# Log: screening films with (001) faces that contain tin by surface energy

Question for this entry: which of the 14 films with (001) faces that contain tin reaches a surface energy of 0.218 J/m² (within 0.040 J/m²)? Each candidate gets its own SevenNet-l3i5 calculation in SevenNet 0.13.0.

From earlier calculations I already have the mean nearest-neighbour distance of each candidate:

```
candidate       crystal structure    film  mean nearest-neighbour distance (Å)
BaSn(001)                    Cmcm  11.8 Å                               3.3190
SnO2(001)                  rutile   9.7 Å                               2.0271
SrSnO3(001)                  Pnma   8.7 Å                               2.1396
Sn(001)                    P6/mmm   8.1 Å                               3.0484
NiSn(001)                    Pnma   8.7 Å                               2.5476
Ti3Sn2Sb2(001)               C2/m  16.1 Å                               2.8029
SnTe(001)               rock salt   9.6 Å                               3.1169
BaAg2SnS4(001)               I222   8.3 Å                               2.5347
AuSn4(001)                   Ccce  10.0 Å                               2.8227
GeSnO4(001)                P2_1/c   7.5 Å                               1.9006
CdSnO3(001)                  C2/m   7.0 Å                               2.0717
CuAuSn2(001)                 Pnnm   4.3 Å                               2.6634
SnSb(001)               rock salt   9.1 Å                               3.0205
ZnSnO3(001)                  C2/m  15.1 Å                               1.9927
```

From what I have seen before for films with (001) faces that contain tin, the surface energy tends to fall as the mean nearest-neighbour distance rises. I pick candidates on that basis.

1. Candidate 1 is ZnSnO3(001). Result: 0.780 J/m².
2. Too high. I moved to NiSn(001), whose mean nearest-neighbour distance is larger (2.5476 Å), and got 0.842 J/m².
3. NiSn(001) went the wrong way, contrary to the rule of thumb. Clearly the mean nearest-neighbour distance is not the only factor. To bring the value down I chose SnTe(001), whose mean nearest-neighbour distance of 3.1169 Å is larger. Its result is 0.199 J/m².

Good enough: this crystal meets the target, and it took three runs.